Which of 14 point defects in crystals that contain antimony reaches a change in volume per atom of 5.04 %, within 0.20 %? We answer by computing candidates in turn with PBEsol in GPAW. Known values of the distance to the site's neighbours, from earlier calculations, are listed for each candidate in the table.

```
candidate	crystal structure	defect	mean distance to neighbours (Å)
Ga5SbAs4	R3m	Zn-doped, cell of 30 atoms	2.4410
AlB2Sb2As	P3m1	P-doped, cell of 24 atoms	1.9783
In4Ag3Sb	Pm	16.7% Pb	3.1314
Ga2InSb3	P3m1	16.7% Si	2.5531
AlGa4InSb6	P3m1	Ge-doped, cell of 36 atoms	2.7036
AlSb	wurtzite	Sn-doped, −0.75% biaxial strain in the (0001) plane, cell of 36 atoms	2.6318
Ga5Sb2As3	R3m	Te-doped, cell of 30 atoms	2.7390
Al4GaSb2As3	Imm2	Pb-doped, cell of 30 atoms	2.8090
Al4SbAs3	P-43m	Sn-doped, cell of 32 atoms	2.5899
Sr2SbF	P4/mmm	25% O	2.4104
B3SbAs2	P3m1	Si-doped, cell of 24 atoms	2.0579
In4SbAs3	P-43m	25% Cd	2.6550
Al5Ga3Sb4As4	P3m1	20% Be	2.3883
Al3SbAs2	Imm2	Si-doped, cell of 30 atoms	2.4521
```

Among point defects in crystals that contain antimony, those with a larger distance to the site's neighbours mostly have a larger change in volume per atom, according to earlier results. The search uses this trend.

We compute Ga2InSb3 with 16.7% Si first and obtain -4.39 %. This falls short of the target. The next candidate has a larger distance to the site's neighbours. We choose In4Ag3Sb with 16.7% Pb, with 3.1314 Å, which yields 5.08 %. With this result inside the tolerance, the search identifies this crystal and stops.